## Biaxial strain in the (100) plane and the mean nearest-neighbour distance of Ga2AsP (Cm)

Question: at which biaxial strain in the (100) plane does the mean nearest-neighbour distance of Ga2AsP (Cm) reach 2.3476 Å, within 0.0020 Å? Answered by calculations with r2SCAN in VASP. Only the settings -3, -2, -1 and 0 % are available for calculation.

First result, at -1 %, is 2.3722 Å.

The value so far is too high. Since stretching a crystal usually moves its atoms apart, the next setting is -2 %, on the side this indicates. It gives 2.3602 Å.

The linear estimate is about -3.0 %, and the nearest setting available is -3 %. It gives 2.3474 Å.

The result lies within the tolerance around the target 2.3476 Å. The search stops after three runs.

Table of runs, in the order performed:

| strain (%) | mean nearest-neighbour distance (Å) |
|---|---|
| -1 | 2.3722 |
| -2 | 2.3602 |
| -3 | 2.3474 |